This search looks for the uniaxial strain along z that brings the band gap of ZnSe (zinc blende) to 1.02 eV. A deviation of up to 0.01 eV is accepted. All runs use PBE in the unnamed plane-wave code. Runs were possible only at the settings -3, -0.5, 0, +0.5, +1.5 and +2.5 %.

A first calculation at +0.5 % returns 1.13 eV.

The value is too high. A single run cannot show the trend, so we also run at +1.5 %. That gives 1.08 eV.

By a linear estimate, the target lies at roughly +2.70 %. The run is made at +2.5 %, the nearest available setting. It returns 1.02 eV.

This value meets the target of 1.02 eV within the tolerance. The search is complete.

The runs described above are summarised here in the order in which they were performed.

```
strain (%)	band gap (eV)
0.5	1.13
1.5	1.08
2.5	1.02
```